The question is which of 10 crystals with the cubic perovskite structure reaches a Young's modulus of 312.7 GPa, within 2.0 GPa. Candidates are calculated one after another using rigid-ion Morse in LAMMPS. Each candidate and its mean nearest-neighbour distance, computed earlier:

```
candidate  mean nearest-neighbour distance (Å)
BaSnO3                                   2.234
CaTiO3                                   2.083
SrGeO3                                   2.073
SrSnO3                                   2.202
CaGeO3                                   2.028
BaTiO3                                   2.167
SrTiO3                                   2.124
MgTiO3                                   2.063
BaGeO3                                   2.120
CaSnO3                                   2.174
```

Guide for the choice: in earlier results for crystals with the cubic perovskite structure, mean nearest-neighbour distance and Young's modulus mostly move in opposite directions, a larger mean nearest-neighbour distance with a lower Young's modulus.

A first calculation for SrGeO3 gives 280.1 GPa. To raise the result, the next crystal has a smaller mean nearest-neighbour distance: CaGeO3, at 2.028 Å. Its calculation gives 313.3 GPa. This is the crystal sought, and the search ends.